Sn2SeS3 (P3m1): finding the right biaxial strain in the (0001) plane for a target density

What biaxial strain in the (0001) plane puts the density of Sn2SeS3 (P3m1) at 4.78 g/cm³? Within 0.01 g/cm³ is good enough. We try settings one by one with PET-OMat-S+D3(BJ) in UPET 0.3.1. We can't pick any setting we like. We can run at -2, -1, 0, +1 and +2 %, and only there.

First run: 0 %. Result: 4.86 g/cm³.
Right now we are too high. Here is the physics: stretching a crystal usually lowers its density. That points to +2 %. The result is 4.78 g/cm³.
That is within the tolerance. We stop here.